Using VASP with PBE, runs for MgCd2Te2S (Imm2) at different values of biaxial strain in the (100) plane are made until the band gap comes within 0.020 eV of 0.665 eV. Of all possible settings, only 0, +1, +2 and +3 % can be used in a run.

First run at 0 %: 0.871 eV. With the starting run at the edge of the range and its value too high, all remaining candidates lie on one side. Result for +2 %: 0.651 eV. This meets the tolerance. Search finished.